The task: among 10 crystals of four elements, find one with a density of 6.993 g/cm³, give or take 0.200 g/cm³. Each candidate is calculated separately with PBEsol, using the unnamed code.

To guide the choice, we use the mean atomic mass, which is known for all candidates:

| candidate | structure | mean atomic mass (u) |
|---|---|---|
| ZrTiCo2Bi2 | P-4m2 | 112.49 |
| YSc3Ga2N6 | P3m1 | 37.27 |
| Zr3HfNb4N8 | P-6m2 | 58.49 |
| La2MnCdO6 | R-3 | 54.12 |
| SnPbSeS | P2_1/m | 109.24 |
| NaMgPO3 | Cmcm | 21.04 |
| MgZnCd2Te4 | Pm | 103.11 |
| AlGaIn2N4 | P2_1 | 47.80 |
| Na2Cu2MoO6 | C2/m | 33.18 |
| TaPb2BiO6 | Pmm2 | 90.03 |

Earlier results for crystals of four elements show that those with a higher mean atomic mass mostly have a higher density. We use this to guide the choice.

Our first calculation is for NaMgPO3, and it gives a density of 2.711 g/cm³.

This is too low, so a crystal with a higher mean atomic mass is chosen next: MgZnCd2Te4, with a mean atomic mass of 103.11 u. It gives 5.299 g/cm³.

Being below the target, the result points to a higher mean atomic mass. For ZrTiCo2Bi2 (mean atomic mass 112.49 u), the calculation gave 10.113 g/cm³.

From the last two results, a straight line points to a mean atomic mass of about 106.41 u. Among those left, SnPbSeS is closest with 109.24 u. The calculation gives 6.994 g/cm³.

The result is close enough, so the search can stop here with this crystal.